There are 8 crystals of space group P2/m to choose from, and the one wanted has a mean nearest-neighbour distance of 2.5923 Å, to within 0.0050 Å. Its mean nearest-neighbour distance is found by calculations with PBE+D3(BJ) in VASP, done for one candidate after another.

For every candidate, the mean atomic mass is already available, as shown below.

```
candidate	mean atomic mass (u)
TiSn3Se8	86.3
ZrTiSn2S8	52.7
Al4Se3S3	44.1
ZrTiSn2Te8	116.4
TaPtTe2Se2	131.5
NbSnSe4	87.9
ZrTiSn2Se8	84.0
ZrTiAs2Br2	74.8
```

Earlier results for crystals of space group P2/m show that those with a higher mean atomic mass mostly also have a larger mean nearest-neighbour distance. This was used to guide the choice of candidates.

TaPtTe2Se2 is calculated first, with a result of 2.6167 Å. The value is too high. The next choice is therefore ZrTiSn2Te8, which has a lower mean atomic mass of 116.4 u, and its result is 2.8477 Å. With ZrTiSn2Te8, the value moved away from the target instead of closer, which shows that the mean atomic mass does not decide everything. The search therefore continues. Since the result is above the target, a crystal with a lower mean atomic mass is chosen next. This is ZrTiSn2S8, whose mean atomic mass is 52.7 u, and it gives 2.5126 Å. A linear estimate points to a mean atomic mass of about 67.9 u. Among the remaining crystals, ZrTiAs2Br2 is closest (74.8 u). For it, 2.5909 Å is found. This result is close enough to the target of 2.5923 Å, so the search ends with this crystal after four runs.